Can one of 14 crystals that contain selenium reach a density of 6.59 g/cm³? A match within 0.20 g/cm³ counts. We test candidates one after another with PBE+D3(BJ), run in GPAW 26.7.0.

The table below gives the mean atomic mass of each candidate, which is known in advance.

| candidate | structure | mean atomic mass (u) |
|---|---|---|
| VMoTe2Se2 | P3m1 | 93.3 |
| Ti3Te2Se4 | P-3m1 | 79.4 |
| AuSe | rock salt | 138.0 |
| ZnSe | NiAs type | 72.2 |
| W4Te7Se | Pm | 142.3 |
| Ga4Te3Se3 | Cm | 89.9 |
| GeSeS | C2/m | 61.2 |
| Sn3Se4S2 | Cm | 81.8 |
| TaNb2Se6 | C2/m | 93.4 |
| Ta2NbTe4Se2 | Cm | 124.8 |
| BiSe2 | P6_3/mmc | 122.3 |
| ZrHf3Se3S5 | Pm | 85.3 |
| Hf2SnSe4S2 | Cm | 95.1 |
| WMoTeSeS2 | P3m1 | 91.7 |

Earlier results for crystals that contain selenium show a pattern. Those with a higher mean atomic mass mostly have a higher density. This guides the choice of the next candidate.

The search begins with AuSe. The calculation gives 11.41 g/cm³.

Too high. Ti3Te2Se4 has a lower mean atomic mass, namely 79.4 u, so it comes next. It gives 6.04 g/cm³.

Fitting a straight line to the last two results gives a mean atomic mass of about 85.4 u. So ZrHf3Se3S5 is next, at 85.3 u. Its result is 6.24 g/cm³.

A straight line through the last two results puts the target at a mean atomic mass of about 95.6 u. Of the crystals left, Hf2SnSe4S2 comes closest, at 95.1 u. It gives 6.55 g/cm³.

This crystal is the one that was sought, and the search stops.